The task is to find the biaxial strain in the (001) plane at which the mean nearest-neighbour distance of In3As2P (Imm2) reaches 2.5838 Å, within 0.0010 Å. We answer this with PBEsol calculations in VASP 6.6.1. In this workflow the setting can take the values -1.6, -0.8, 0, +0.8 and +1.6 % and nothing in between.

The search begins with a run at 0 %, which gives 2.5788 Å. So far the result is too low, and stretching a crystal usually moves its atoms apart. The search therefore moves to +0.8 %, on the side that corrects this, and obtains 2.5844 Å. That is close enough: 2.5844 Å at +0.8 %. The search is finished after two runs. Interpolating between the runs, the value would be exactly 2.5838 Å at about +0.714 %.